This page tracks a search through 12 crystals that contain germanium for a formation energy of -2.05 eV/atom within 0.09 eV/atom, with each candidate calculated separately in Quantum ESPRESSO 7.5 at the PBE level. For each candidate, the volume per atom is known from earlier work, and the table below summarises it.

| candidate | structure | volume per atom (Å³) |
|---|---|---|
| GeSnS2 | P4/mmm | 22.666 |
| HfSiGeSnO8 | P2 | 10.544 |
| ZnGe2O5 | Cmcm | 11.164 |
| Si3GeN4O2 | P1 | 12.653 |
| HfGe3O8 | Immm | 10.581 |
| Si2Ge3Pb | I-4m2 | 25.326 |
| GeFe2O4 | spinel | 10.758 |
| GeSnO4 | P2_1 | 16.982 |
| SiGe7 | P3m1 | 23.323 |
| NiPtRu2Ge4 | Pm | 15.112 |
| NiPtGe | P3m1 | 14.595 |
| TaSi2Ge3 | P3m1 | 22.925 |

Among crystals that contain germanium, a larger volume per atom has mostly gone together with a higher formation energy in earlier results. We use this to choose the next candidate. Starting with SiGe7, the formation energy is 0.02 eV/atom. Because the result is too high, we choose HfSiGeSnO8 next, whose volume per atom of 10.544 Å³ is smaller. Its value is -2.20 eV/atom. Fitting a straight line through the two most recent results gives a volume per atom of about 11.407 Å³, and the nearest remaining candidate, ZnGe2O5 at 11.164 Å³, yields -1.48 eV/atom. The target lies below this value. The next crystal should have a smaller volume per atom, and HfGe3O8, at 10.581 Å³, is chosen. Its result is -2.00 eV/atom. With this result the search is complete, as this crystal is the one we set out to find.